Here is the question. At which biaxial strain in the (001) plane does the density of Mg2Zn2TeSeS2 (P1) reach 3.81 g/cm³, within 0.01 g/cm³? We answer it with PBE calculations in VASP. The catch is that runs exist for -3, -2, -1 and 0 % and for nothing in between.

First try: 0 %. That gives 3.77 g/cm³. Right now we are too low. From physics, stretching a crystal usually lowers its density. So the next run should use −2 %. That run gives 3.85 g/cm³.

The last two runs define a straight line. That line reaches the target around −1.0 %. So we go to −1 %, which gives 3.81 g/cm³. This meets the target 3.81 g/cm³ within the tolerance. No more runs are needed.